The question for this entry: which of 9 crystals that contain barium has a volume per atom of 18.393 Å³, within 0.300 Å³? We calculate the volume per atom with rev-vdW-DF2 in VASP, one candidate at a time.

Each candidate's mean atomic mass is known in advance and given below.

| candidate | mean atomic mass (u) |
|---|---|
| Ba2CaOsO6 (Fm-3m) | 60.1 |
| BaSnO2 (P4mm) | 72.0 |
| BaSnCO (P3m1) | 71.0 |
| BaGeH4 (P4/nmm) | 35.7 |
| BaO (rock salt) | 76.7 |
| BaZrO3 (cubic perovskite) | 55.3 |
| BaGaCuP2 (I-4m2) | 66.5 |
| BaPb2C2O6F2 (R-3m) | 54.6 |
| Ba2CdOsO6 (Fm-3m) | 67.3 |

To pick candidates we lean on earlier results for crystals that contain barium: those with a higher mean atomic mass mostly have a larger volume per atom.

1. We begin with BaZrO3 and obtain 14.962 Å³.
2. Since we fell short, we look for a higher mean atomic mass. Ba2CdOsO6, at 67.3 u, gives 14.602 Å³.
3. This goes against our rule of thumb: Ba2CdOsO6 took us away from the target. So the mean atomic mass is only a rough guide, and the search goes on. To bring the value up we choose a higher mean atomic mass: BaO has 76.7 u and gives 21.107 Å³.
4. A straight line through the last two results puts the target at a mean atomic mass of about 72.8 u. Of the candidates left, BaSnO2 comes nearest (72.0 u), and it gives 18.481 Å³.

That meets the target of 18.393 Å³ within the tolerance, and the search stops here.